The task was to find which of 11 films with (110) faces had an electron affinity of 4.09 eV, within 0.10 eV. The electron affinity was calculated with LDA in SIESTA 5.4.2 for one candidate at a time.

For each candidate, the band gap was available from previous calculations. These values are listed here.

```
candidate       crystal structure                     film  band gap (eV)
Mg3Zn2O5(110)                   –   7 Å, Zn at the surface          1.030
Hg3TeSe2(110)                   –   7 Å, Se at the surface          0.725
Cs5I2Cl3(110)                   –   14 Å, I at the surface          3.449
CdSe(110)             zinc blende                    8.6 Å          1.455
CsK2I3(110)                     –   10 Å, K at the surface          2.822
CdTe(110)                       –   9 Å, Te at the surface          1.569
CuBr(110)             zinc blende                    6.1 Å          1.179
Rb2Ag5Br7(110)                  –  14 Å, Rb at the surface          1.251
SiC(110)              zinc blende          4.6 Å, H-capped          2.570
SnO2(110)                       –   7 Å, Sn at the surface          1.402
InN(110)              zinc blende                    8.8 Å          0.523
```

For films with (110) faces, earlier results had shown that the band gap and the electron affinity mostly moved in opposite directions, with a larger band gap giving a smaller electron affinity. We relied on this when choosing. The first candidate was Hg3TeSe2(110), whose electron affinity came out at 4.87 eV. With the result too high, we chose Rb2Ag5Br7(110), whose band gap of 1.251 eV was larger. Its calculation gave 0.70 eV. The last two results, joined by a straight line, suggested a band gap of about 0.823 eV. The next run was therefore for Mg3Zn2O5(110), at 1.030 eV, and gave 4.72 eV. From the last two results, a linear estimate pointed to a band gap of about 1.065 eV. Among the remaining candidates, CuBr(110) was closest, with 1.179 eV, and its result was 4.14 eV. This crystal met the requirement, and no further candidates were checked.